This entry records a search among 9 crystals of space group P4/mmm that contain oxygen for a bulk modulus of 166.41 GPa, within 5.00 GPa. I run MACE-MPA-0 in MACE 0.3.16 for one candidate at a time. From earlier calculations I already have the formation energy for every candidate, listed below.

| candidate | formation energy (eV/atom) |
|---|---|
| BaSnSO2 | −1.7059 |
| ScAl2BiO6 | −2.5718 |
| Sr2ZrHfO6 | −3.4353 |
| TiNbO4 | −2.6976 |
| Mg2HfTiO6 | −2.6956 |
| LiInO | −1.2290 |
| NaLaSn2O6 | −2.2345 |
| MgZnSn2O4 | −1.2574 |
| CaHfAl2O6 | −3.0412 |

I rely on a trend seen in earlier results for crystals of space group P4/mmm that contain oxygen: those with a higher formation energy mostly have a lower bulk modulus. For ScAl2BiO6, the first candidate, I get 194.23 GPa. The result is too high. Next is BaSnSO2, whose formation energy is higher at −1.7059 eV/atom, and it gives 71.69 GPa. The last two results define a straight line that reaches the target at a formation energy of about −2.3752 eV/atom. Of the candidates not yet calculated, NaLaSn2O6 (−2.2345 eV/atom) is closest, and its result is 153.33 GPa. After three runs, I have not found a suitable crystal. The results and the search rule place the wanted formation energy between −2.5718 eV/atom and −2.2345 eV/atom, and no remaining candidate lies there. NaLaSn2O6 came closest, with 153.33 GPa.